A minimum direct gap of 0.832 eV, within 0.070 eV, is sought among 10 crystals that contain phosphorus. For this purpose, the candidates are calculated individually with VASP at the LAK level. The crystal structures were relaxed beforehand with r2SCAN. Known values of the mean atomic mass are collected for every candidate in the table below.

```
candidate   structure  mean atomic mass (u)
B4PN3              Cm                 14.53
CaCd2P2         P-3m1                 65.37
AlIn4P5           R3m                 64.11
Al3InSb2P2        R3m                 62.65
In3AgP2Se2      P-4m2                 84.03
AlPO4          P3_121                 20.33
SrMg2P2         P-3m1                 39.64
GeP2H5CI3        Amm2                 44.36
B5SbAsP3          R3m                 34.37
HgP4           P2_1/c                 64.90
```

The choice of the next candidate was guided by earlier results for crystals that contain phosphorus, according to which the minimum direct gap mostly falls as the mean atomic mass rises. The search is started with B5SbAsP3, which gives 1.960 eV. With the result above the target, GeP2H5CI3 is selected next for its higher mean atomic mass of 44.36 u. This yields 1.725 eV. Assuming a linear relation between the last two points, the target corresponds to a mean atomic mass of roughly 82.32 u. Among the candidates left, In3AgP2Se2 is closest at 84.03 u, and it yields 0.841 eV. This is within the tolerance of the target, 0.832 eV, and this crystal is therefore identified as the one sought. The search ended after three runs.